Here we search 15 crystals of space group Pm-3m that contain nitrogen for one whose elastic constant C11 comes to 549 GPa within 20 GPa. Calculations with PET-OMat-S in UPET are run for one candidate at a time. Before starting, it helps to look at the formation energy of the candidates, which earlier calculations have already provided.

| candidate | formation energy (eV/atom) |
|---|---|
| ScAl3N4 | −1.295 |
| RhRu3N | 0.249 |
| Nb4CN3 | −0.820 |
| ZnIr3N | 0.480 |
| Ti3NbN4 | −1.555 |
| HgIr3N | 0.720 |
| V3CdN | −0.401 |
| MgIr3N | 0.250 |
| LuSc3N | −0.564 |
| Ti3InN4 | −1.043 |
| CdIr3N | 0.531 |
| Cr3GaN | −0.269 |
| Ca3GeN | −0.762 |
| ZnBi3N | 0.576 |
| Hf3SiN4 | −1.208 |

Our choice was guided by earlier results for crystals of space group Pm-3m that contain nitrogen, which show that those with a higher formation energy mostly have a lower elastic constant C11.

We begin the search with CdIr3N and obtain an elastic constant C11 of 325 GPa.

We need to bring the value up, so the next crystal should have a lower formation energy. We pick Ca3GeN (−0.762 eV/atom) and get 101 GPa.

With Ca3GeN, the value went the wrong way, contrary to what the rule of thumb suggests. Evidently the formation energy alone does not decide the outcome. We carry on. Since we are below the target, we look for a lower formation energy. For Ti3NbN4 it is −1.555 eV/atom, and the result is 536 GPa.

The crystal Ti3NbN4 meets the target with 536 GPa, after three runs.